For CsI (rock salt), the question is which biaxial strain in the (001) plane gives an in-plane stress of 0.3 GPa, with a tolerance of 0.1 GPa. The runs use PET-MAD-S 1.6 in UPET. Calculations are available only at -3, -1.5, +1.5 and +3 %.

The first run, at -1.5 %, gives -0.4 GPa. So far the value is too low. It is known that more stretching needs more tensile stress, and this points to +3 % as the next setting. The calculation there gives 0.6 GPa. The last two runs, joined by a straight line, point to about +1.7 %. The nearest setting on offer is +1.5 %. It gives 0.3 GPa. This meets the target of 0.3 GPa within the tolerance, which ends the search.

For reference, the runs are summarized below in the order in which they were performed.

| strain (%) | in-plane stress (GPa) |
|---|---|
| -1.5 | -0.4 |
| 3 | 0.6 |
| 1.5 | 0.3 |